### Setting the work function of ZrNbC2 (R-3m) by adjusting the thickness of a film with (11-20) faces

This section determines the thickness of a film with (11-20) faces for which ZrNbC2 (R-3m) attains a work function of 4.01 eV, to within 0.01 eV, using optB88-vdW calculations in CP2K 2026.2. Before these calculations, the structures were relaxed with a different method, r2SCAN. Only the settings 4.8, 6.4, 8 and 9.6 Å are available for the runs.

At 8 Å, the first run gives a value of 3.81 eV. With the value below the target and only one run available, it is not clear in which direction to proceed, so the setting is tried at 9.6 Å as well. This gives 3.74 eV. Since the last step led away from the target, the setting is moved to the opposite side, to 6.4 Å, and gives 3.82 eV. The direction of the last step was right, but its size was not sufficient. At 4.8 Å, further along, the calculation gives 4.01 eV. This result lies close enough to the target, so no further runs are needed.